Ti2Pt2SiGe (Pmn2_1): setting the transverse strain by varying the strain along [010] under uniaxial stress

The aim is to find the strain along [010] under uniaxial stress that brings the transverse strain of Ti2Pt2SiGe (Pmn2_1) to -0.23 %, with a tolerance of 0.03 %. Runs were done with PBEsol in VASP. Only a fixed set of settings can be used for the runs, namely -1, -0.5, +0.5 and +1 %.

Starting at -1 %, the result is 0.30 %. The value so far is too high. Since a crystal that is stretched in one direction usually shrinks across it, the next run uses -0.5 %, which gives 0.15 %. From a straight line through the two most recent results, the target should be met near +0.77 %. The run was made at +1 %, the nearest possible setting, giving -0.29 %. The target lies between the results at -0.5 % and +1 %, so +0.5 % is tried next. It gives -0.15 %. The search ends without a match. The settings +0.5 % and +1 % are neighbours and bracket the target of -0.23 %, yet both results lie outside the tolerance. +1 % comes closest, giving -0.29 %, and linear interpolation places the target at about +0.79 %.